## Finding the biaxial strain in the (001) plane that gives In2O3 (Ia-3) a chosen band gap

The biaxial strain in the (001) plane is varied for In2O3 (Ia-3). The aim is a band gap of 1.141 eV, with a tolerance of 0.008 eV. Quantum ESPRESSO 7.5 computes each run with PBEsol. Only the following settings can be computed: -2.4, -1.2, 0, +1.2 and +2.4 %.

The search begins at -1.2 %. This gives 1.122 eV. The value lies below the target. The direction is not yet known. So we try 0 %, which gives 1.079 eV. The step made things worse. We go the other way, to -2.4 %. This gives 1.141 eV. This is within the tolerance. The search ends.

The runs are summarized in the following table. They appear in the order in which they were carried out.

```
strain (%)  band gap (eV)
-1.2                1.122
0                   1.079
-2.4                1.141
```